The task is to find which of 12 crystals that contain carbon has a mean nearest-neighbour distance of 1.966 Å, within 0.030 Å. The mean nearest-neighbour distance is calculated for one candidate at a time with PBE in the unnamed plane-wave code. The known mean atomic mass of the candidates is as follows.

| candidate | structure | mean atomic mass (u) |
|---|---|---|
| AlW3C2 | P6_3/mmc | 100.4 |
| Nb3AlC2 | P6_3/mmc | 55.0 |
| ZrSi6C7 | R3m | 24.6 |
| TaNbC | P2/m | 95.3 |
| Si4SnC3 | P3m1 | 33.4 |
| Si2SnC | Pmm2 | 46.7 |
| Si2CO6 | C222 | 18.2 |
| TaV2MoCN3 | P3m1 | 54.1 |
| PbP2H5CI3 | Amm2 | 55.6 |
| Ge5C3 | P-43m | 49.9 |
| TiTaSiC | R3m | 67.2 |
| FeAgC2O6 | R-3 | 28.4 |

In crystals that contain carbon, the mean nearest-neighbour distance is mostly larger when the mean atomic mass is higher, as earlier results show. The search uses this trend to pick candidates.

The search starts with Nb3AlC2, which gives 2.308 Å. The result lies above the target. Next is ZrSi6C7, whose mean atomic mass of 24.6 u is lower, and the calculation gives 1.919 Å. A straight line through the last two results puts the target at a mean atomic mass of about 28.3 u. Of the remaining candidates, FeAgC2O6 comes nearest, at 28.4 u, and gives 1.491 Å. For FeAgC2O6, the result moved the wrong way. The mean atomic mass is therefore not the only factor, and the search continues. Since the value is below the target, a crystal with a higher mean atomic mass is chosen next. This is TaV2MoCN3, at 54.1 u, and it gives 2.119 Å. The last two results define a straight line that meets the target at a mean atomic mass of about 47.8 u. The nearest remaining candidate, Si2SnC at 46.7 u, yields 2.114 Å. The result is too high, so the next candidate has a lower mean atomic mass: Si4SnC3, with 33.4 u. It gives 1.967 Å. With this value inside the tolerance, the crystal is the one sought, and the workflow finishes after six runs.